## The biaxial strain in its plane needed for a chosen mean nearest-neighbour distance in WMoSe2S2 (single layer)

For WMoSe2S2 (single layer), which biaxial strain in its plane brings the mean nearest-neighbour distance to 2.415 Å, within 0.002 Å? We calculate it with Stillinger-Weber, using LAMMPS 22 Jul 2025. Any run has to use one of -0.8, 0, +0.8 and +1.6 %. Settings in between are not available.

We start at +0.8 % and get 2.436 Å. The current value is too high, and stretching a crystal usually moves its atoms apart. So the next run uses 0 %. The result is 2.426 Å. From the last two runs, a straight line gives about -0.88 %. Closest available is -0.8 %, which gives 2.416 Å. The result matches 2.415 Å within the tolerance, which ends the search after three runs.